## Locating the share of Ti replaced by Hf at which LiTi2Ag (P4mm) reached the desired lattice parameter c

Calculations with PET-MAD-S 1.6 in UPET were made to find at which share of Ti replaced by Hf the lattice parameter c of LiTi2Ag (P4mm) would come to 7.9154 Å, with a tolerance of 0.0080 Å. No settings other than 0, 6.25, 12.5 and 25 % could be used for the runs.

Starting at 12.5 %, the calculation gave 7.9795 Å.

As the result lay above the target and the direction was not yet known, a second run was made at 25 %. This gave 7.9101 Å. This lay within the tolerance of the target, and the search ended there after two runs.